Finding the strain along [100] under uniaxial stress that gives V2Zn2O7 (C2/m) its desired volume per atom

The aim here is to find the strain along [100] under uniaxial stress at which V2Zn2O7 (C2/m) attains a volume per atom of 11.55 Å³, to within 0.01 Å³. The answer comes from calculations with LDA, run in CP2K. Calculations are available only at the following settings: -3.6, -2.4, -1.2 and 0 %.

A first calculation at 0 % yields 11.62 Å³. It is well established that stretching a crystal usually gives it more volume. As the current result was too high, the setting -1.2 % was the sensible next choice, and it returned 11.59 Å³. The two latest results, joined by a straight line, suggest about -2.8 %. At -2.4 %, the closest available value, the calculation gives 11.55 Å³. With this result inside the tolerance, the search is complete after three runs.